**A target maximum zone-centre phonon frequency without LO shift among crystals of space group Pm**

We want a crystal with a maximum zone-centre phonon frequency without LO shift of 254.69 cm⁻¹, to within 30.00 cm⁻¹, from a list of 12 crystals of space group Pm. The calculations, with PET-OMAD-S in UPET 0.3.1, go one candidate at a time. Here is the mean nearest-neighbour distance for each candidate, as found in earlier calculations.

```
candidate,mean nearest-neighbour distance (Å)
Mg4CuBi2Sb3,2.76
Ti3NbSi4,2.47
TaNbS5,2.36
In4As2PN,2.38
Ta2W2Si5Ge3,2.65
AlIn3As3P,2.51
TaNbV2O10,1.78
ZrTiMo2Si4,2.50
Li6WSiO8,1.78
Si7SnC8,1.90
Ag3Ir3W4Mo2,2.70
KLaAl2As2,2.74
```

Previous results for crystals of space group Pm point to a pattern. Those with a larger mean nearest-neighbour distance tend to have a lower maximum zone-centre phonon frequency without LO shift, and this pattern steers the search. We start with ZrTiMo2Si4. Its maximum zone-centre phonon frequency without LO shift is 445.80 cm⁻¹. This is too high, so the next candidate should have a larger mean nearest-neighbour distance: Mg4CuBi2Sb3, with 2.76 Å. It gives 271.81 cm⁻¹. The value now falls within the accepted range around the target, so this is the crystal the search was after.